## Screening crystals that contain magnesium by band gap

Which of 11 crystals that contain magnesium has a band gap of 5.1 eV, within 0.2 eV? We calculate the band gap for one candidate at a time with LDA in Elk. The geometries used here come from earlier relaxations with PBE+D3(BJ).

The mean atomic mass needs no new calculation. Its values for all candidates are:

| candidate | structure | mean atomic mass (u) |
|---|---|---|
| MgCdPI | P3m1 | 73.65 |
| Mg2IBr3 | P3m1 | 69.20 |
| MgCdCl4 | C2/m | 46.42 |
| MgI2 | R-3m | 92.70 |
| MgBr2 | R-3m | 61.37 |
| MgSnO2 | P4mm | 43.75 |
| MgCl2 | R-3m | 31.74 |
| Mg2CdCl6 | P-31m | 41.52 |
| MgBr2 | CdI2 type | 61.37 |
| MgF2 | R-3m | 20.77 |
| MgIBr | P3m1 | 77.04 |

For crystals that contain magnesium, earlier results link a higher mean atomic mass to a smaller band gap in most cases. The choice of candidates follows this rule.

First we calculate MgBr2 (CdI2 type): the band gap is 4.0 eV.

Since the value is below the target, the next choice is MgCdCl4, whose mean atomic mass is lower at 46.42 u. The result is 3.6 eV.

MgCdCl4 went the wrong way relative to the target. The mean atomic mass does not tell the whole story, so the search continues. We need a higher value and therefore a lower mean atomic mass. The next candidate, MgCl2 (31.74 u), yields 5.2 eV.

The search ends with this crystal, which meets the target after three runs.